Screening films that contain indium for a target surface energy

The task is to identify, among 15 films that contain indium, one with a surface energy of 0.57 J/m² within 0.04 J/m². Calculations with PET-OMAD-S in UPET are carried out for one candidate at a time.

The candidates and their mean nearest-neighbour distances, as known from earlier calculations, are summarised below.

| candidate | crystal structure | film | mean nearest-neighbour distance (Å) |
|---|---|---|---|
| In3SbAsP(100) | Imm2 | 4.3 Å | 2.581 |
| AlGaIn2As4(010) | Cm | 8.4 Å | 2.494 |
| AlInCu(110) | half-Heusler | 10.8 Å | 2.575 |
| KInS2(110) | I-42d | 5.1 Å | 2.619 |
| Al2InP3(100) | Imm2 | 8.0 Å | 2.370 |
| GaInP2(110) | Pmn2_1 | 10.7 Å | 2.408 |
| In6Sb5P(10-10) | P-3m1 | 7.3 Å | 2.828 |
| YSc2InN4(100) | I-4m2 | 7.0 Å | 2.217 |
| InSn(010) | C2/m | 11.8 Å | 3.180 |
| InAlN2(110) | I-42d | 6.6 Å | 1.902 |
| InAg(11-20) | P3m1 | 6.2 Å | 2.765 |
| In4Cu(110) | Ccce | 11.0 Å | 2.637 |
| GaIn2As3(11-20) | P3m1 | 8.6 Å | 2.535 |
| InPd2(100) | Pnma | 5.6 Å | 2.674 |
| InBiS2(010) | P2_1/m | 11.1 Å | 2.580 |

For films that contain indium, a larger mean nearest-neighbour distance has mostly been accompanied by a lower surface energy in earlier results. This relation is used to direct the search.

The first candidate is GaIn2As3(11-20), whose surface energy comes out as 0.51 J/m². The last result is too low, so a crystal with a smaller mean nearest-neighbour distance was taken next: AlGaIn2As4(010), with a mean nearest-neighbour distance of 2.494 Å. It gave 0.59 J/m². This crystal meets the requirement, and the search is accordingly closed.